The task is to find which of 10 crystals that contain sulfur has a minimum direct gap of 1.48 eV, within 0.06 eV. For this, the minimum direct gap of one candidate after another is calculated with AM05, using VASP 6.6.1. For the relaxation of the crystal structures, which was done before these calculations, PBEsol had been used.

The table below gives the known mean atomic mass of all candidates.

```
candidate   structure  mean atomic mass (u)
Cd4TeS3            Cm                  84.2
Ge6TeSe3S2         P1                  72.0
Pb7Se3S4         R-3m                 129.7
CdPbS2             Cm                  95.9
MgS            P6_3mc                  28.2
Cu2ZnSnS4         I-4                  54.9
NaNbS2       P6_3/mmc                  45.0
LiGaS2         Pmn2_1                  35.2
ZrS2           P2_1/c                  51.8
ZrS2         I4_1/amd                  51.8
```

Earlier results for crystals that contain sulfur show that those with a higher mean atomic mass mostly have a smaller minimum direct gap. This is used to guide the choice of the next candidate.

The calculation is first made for ZrS2 (I4_1/amd), giving 0.56 eV. The value is too low. The next candidate is therefore MgS, whose mean atomic mass of 28.2 u is lower, and 3.47 eV is found for it. A straight line through the last two results puts the target at a mean atomic mass of about 44.3 u. Of the remaining candidates, NaNbS2 comes nearest, with 45.0 u, and gives 1.44 eV. With this crystal the target is reached, so no further candidates need to be calculated.